Finding the share of Ba replaced by Sr that gives Ba3Si6N2O12 (P-3) a chosen lattice parameter a

At what share of Ba replaced by Sr does the lattice parameter a of Ba3Si6N2O12 (P-3) reach 7.52 Å, within 0.01 Å? Calculations with r2SCAN in VASP answer this. Only 0, 33.3, 66.7 and 100 % are open to calculation.

The first setting tried is 100 %. It yields 7.40 Å. The result is too low, and the first run sat at the edge of the range. So only one direction is left. Running 33.3 % gives 7.49 Å.

A linear estimate from the last two points gives about 11 %. We run the closest available setting, 0 %, and get 7.52 Å. This meets the target, 7.52 Å, within the tolerance. The search took three runs.